The question addressed here is which pressure yields a mean nearest-neighbour distance of 2.703 Å for AgI (wurtzite), within 0.004 Å. It is answered by PBEsol calculations in Quantum ESPRESSO. Only the settings 0, 1, 2 and 4 GPa could be sampled in the runs.

At 0 GPa, a value of 2.792 Å is obtained. Because pressure usually brings the atoms closer together, and the current value is too high, the search was moved to 1 GPa. There, 2.767 Å was obtained. The straight line through the two latest values crosses the target at roughly 3.6 GPa. Accordingly, 4 GPa is chosen as the nearest available setting, and 2.704 Å is obtained. Since the deviation from 2.703 Å is within the tolerance, this setting was accepted and the search was terminated after three runs.